We want to find the shear strain between [110] and [001] at which NiRuGe2 (P4/mmm) attains a Fermi velocity of 4.529 ×10⁵ m/s, to within 0.005 ×10⁵ m/s. This is done with a series of calculations using r2SCAN in GPAW. In answering it, we can draw only on calculations at 0, +1.8, +3.6 and +5.4 %, the settings at which runs are possible.

Starting at +5.4 %, we obtain 4.452 ×10⁵ m/s.

The first run already used a setting at one end of the available range, and its value came out too low. Only settings on one side of it are therefore left to try, so the search moves on to +1.8 %, which gives 4.527 ×10⁵ m/s. That is within the tolerance around the target of 4.529 ×10⁵ m/s, which brings the search to an end.